I look among 8 crystals that contain gallium for one with an effective electron mass of 0.092 mₑ, within 0.009 mₑ. Each candidate is calculated separately with mBJ in VASP. I took crystal structures that had already been relaxed with r2SCAN.

Here is the minimum direct gap of each candidate, as known from previous calculations.

```
candidate	structure	minimum direct gap (eV)
ScGa3N4	Pm	3.443
AlGaIn3N5	R3m	1.224
Zn6Al3GaO12	Cm	3.146
GaAs	zinc blende	1.541
Al3GaSe6	Cm	1.752
ScAlGa2O6	Cm	5.150
ScGa5N6	R3	3.394
GaInO3	C2/m	3.582
```

I choose the candidates using a trend from earlier results: among crystals that contain gallium, the effective electron mass is mostly larger where the minimum direct gap is larger. Starting with GaInO3, I find 0.303 mₑ. Too high. The next candidate should have a smaller minimum direct gap, so I pick GaAs (1.541 eV), which gives 0.087 mₑ. This is the crystal I was looking for, so the search ends after two runs.